### Identification of a crystal with a prescribed minimum direct gap among crystals that contain tantalum

Calculations with WC in FLEUR MaX-R8.1 are used to find, among 12 crystals that contain tantalum, a crystal whose minimum direct gap equals 2.550 eV to within 0.100 eV. Only one candidate is calculated at a time. The structures used here were obtained from a previous relaxation with PBEsol.

Known values of the mean atomic mass are collected for every candidate in the table below.

```
candidate          structure  mean atomic mass (u)
Ta2O5                   Cmmm                  63.1
Sr2TaGaO6               I4/m                  52.2
Cs2TaNbO6              Fm-3m                  63.6
TaCu3Te4               P-43m                 110.2
KTaO3       cubic perovskite                  53.6
Sr2TaInO6              Fm-3m                  56.7
Rb2TaNbO6             P4/mmm                  54.1
TaCu3As2I2              Cmm2                  96.9
Ta2Cd2O7               Fd-3m                  63.5
Ba2TaAlO6              Fm-3m                  57.9
TaN                   I4_1md                  97.5
Ta2PbO6                P-31m                  73.9
```

Candidates were chosen with reference to earlier results for crystals that contain tantalum, which show that a higher mean atomic mass mostly goes with a smaller minimum direct gap. A first calculation is performed for Sr2TaInO6 and yields a minimum direct gap of 4.265 eV. This result is too high, so a crystal with a higher mean atomic mass is taken next: TaCu3As2I2, with a mean atomic mass of 96.9 u. It gives 0.821 eV. A linear estimate from the two most recent results points to a mean atomic mass of about 76.7 u. The nearest remaining candidate is Ta2PbO6, with 73.9 u, for which 3.075 eV is obtained. The search was concluded without a match. The mean atomic mass required to reach 2.550 eV was estimated from the preceding results and the guiding rule to lie between 73.9 u and 96.9 u, but none of the untried candidates has a value in that range. The nearest value, 3.075 eV, was found for Ta2PbO6.